# Target electronic permittivity for AlP (zinc blende): search over share of P replaced by As

The share of P replaced by As is sought at which AlP (zinc blende) has an electronic permittivity of 9.18, to within 0.07. The electronic permittivity is calculated with PBE using VASP. Calculations are available only at the following settings: 0, 25, 75 and 100 %.

The first run, at 0 %, gives 8.14.

The first run used the extreme setting at one end of the available range, and its value was already too low. Only settings on one side of it could therefore raise the value, and the next run used 75 %, which gave 9.15. This meets the target within the tolerance. In total, two runs were needed.